We look for the pressure at which Cs2Ge2I3Br3 (Pmmm) has a lattice parameter c of 11.76 Å. A result within 0.01 Å of this counts as a match. All runs use PBE in GPAW 26.7.0. We cannot choose any setting we like here. The only ones we can run are 0, 0.5, 1 and 1.5 GPa.

The first run, at 0 GPa, gives 12.03 Å.

At this point the result is too high. Here a basic fact helps us: pressure usually shortens the lattice parameters. Following it, we choose 1 GPa for the next run and obtain 11.84 Å.

If we draw a straight line through the last two results, it meets the target at roughly 1.42 GPa. We take the closest available setting, 1.5 GPa, and get 11.76 Å.

That result lies within the tolerance, and we can stop here. The search took three runs.